Finding a crystal with a chosen electron affinity among films that contain cadmium

This search covers 10 films that contain cadmium. The goal is an electron affinity of 4.065 eV, within 0.030 eV. Candidates are calculated one at a time with HSE06 in VASP. Structure relaxation was done separately, with PBE. Earlier calculations give the band gap of every candidate. These values are listed below.

```
candidate         crystal structure    film  band gap (eV)
CdHgS2(11-20)                   R3m   8.4 Å            2.0
CdTe(110)               zinc blende   9.4 Å            2.1
Cd3SeS2(11-20)                 P3m1   8.5 Å            2.5
CdZnS2(10-10)                P6_3mc  10.4 Å            2.2
CdO(110)                zinc blende   5.5 Å            1.9
Cd2HgSeS2(11-20)               P3m1   6.4 Å            2.2
HgCdTe2(11-20)                 P3m1  11.7 Å            1.5
Zn2CdS3(100)                  I-4m2   7.9 Å            3.0
Mg2ZnCdO4(11-20)                R3m   7.8 Å            2.6
CdSe(110)               zinc blende   6.6 Å            2.3
```

Earlier data on films that contain cadmium help here. In these, the electron affinity is mostly smaller where the band gap is larger. This tells us which candidate to try.

The first calculation is for CdHgS2(11-20). It gives 4.412 eV.

We are above the target. Next is Cd3SeS2(11-20), with a larger band gap of 2.5 eV. Its result is 4.023 eV.

A straight line through the last two results puts the target at a band gap of about 2.4 eV. Of the remaining candidates, CdSe(110) comes nearest, with 2.3 eV. It gives 3.884 eV.

CdSe(110) did not behave as the rule of thumb predicts. Its result moved away from the target. The band gap is only a rough guide. We go on. We are below the target. Next is CdZnS2(10-10), with a smaller band gap of 2.2 eV. Its result is 4.045 eV.

This is the crystal we were looking for. The search stops here.